Aim of this experiment: find the share of Mg replaced by Zn that brings the mean nearest-neighbour distance of MgTe (NiAs type) to 2.873 Å (tolerance 0.002 Å). Method: r2SCAN, as implemented in VASP. The runs can only be carried out at the following settings: 0, 16.7, 50, 83.3 and 100 %.

The starting point is 83.3 %, with a result of 2.878 Å. This is too high, and one point alone does not tell us which way to move. The second run, at 50 %, gives 2.920 Å. The last step went the wrong way. We turn around and try 100 %, on the other side. It gives 2.873 Å. The target is reached within the tolerance after three runs, and the search is complete.